We search 11 hydrogen-doped crystals for one with a substitution energy of 4.11 eV, within 0.10 eV, and calculate the substitution energy with PBEsol in VASP 6.6.1 for one candidate at a time.

Earlier calculations provide the change in volume per atom of each candidate, listed below.

| candidate | crystal structure | defect | change in volume (%) |
|---|---|---|---|
| Ba3ZrSn2O9 | P4/mmm | H-doped, cell of 30 atoms | 1.65 |
| WMoO6 | P4mm | H-doped, cell of 32 atoms | -1.00 |
| Si3Bi2O9 | P6_3/m | H-doped, cell of 28 atoms | 0.80 |
| Hf3CN2 | P2/m | H-doped, cell of 24 atoms | -0.16 |
| Mg4ZnO5 | R-3m | H-doped, cell of 40 atoms | 1.32 |
| VPbO3 | P4mm | H-doped, cell of 30 atoms | -5.19 |
| BaSrNb2O6 | Fm-3m | H-doped, cell of 30 atoms | -0.08 |
| ZrHf2N2 | R3m | H-doped, cell of 35 atoms | 0.00 |
| SiO2 | I-42d | H-doped, cell of 24 atoms | 6.01 |
| TaNb2N3 | Cmcm | H-doped, cell of 24 atoms | -0.20 |
| Zr3O | R-3c | H-doped, cell of 32 atoms | -0.02 |

The search relies on earlier results for hydrogen-doped crystals, in which a larger change in volume per atom mostly comes with a higher substitution energy.

The first candidate is H-doped Hf3CN2, and its substitution energy comes out at 2.80 eV. Too low. We therefore turn to H-doped Ba3ZrSn2O9, whose change in volume per atom is larger at 1.65 %, and obtain 4.05 eV. This is the crystal in question, and the search ends after two runs.